### Finding the pressure at which In2Ag (I4/mcm) has the wanted c-axis product of resistivity and mean free path

For In2Ag (I4/mcm), the task is to tune the pressure until the c-axis product of resistivity and mean free path is 9.76 ×10⁻¹⁶ Ω m², within 0.04 ×10⁻¹⁶ Ω m². Each setting is calculated with PBEsol in the unnamed plane-wave code. The available settings are 0, 1, 2 and 4 GPa, and any answer must come from this list.

The search begins at 2 GPa, with a result of 9.58 ×10⁻¹⁶ Ω m². Too low, and with one run we do not know in which direction to change the setting. The second run, at 4 GPa, gives 9.26 ×10⁻¹⁶ Ω m².

Taking a straight line through the last two runs, we expect the target near 0.9 GPa. The run at 1 GPa, the nearest setting available, gives 9.78 ×10⁻¹⁶ Ω m². With 9.78 ×10⁻¹⁶ Ω m² at 1 GPa, the target is reached, and the search is complete after three runs.

Here is the full list of runs described in this section, in the order in which they were carried out.

```
pressure (GPa)  c-axis product of resistivity and mean free path (×10⁻¹⁶ Ω m²)
2                                                                         9.58
4                                                                         9.26
1                                                                         9.78
```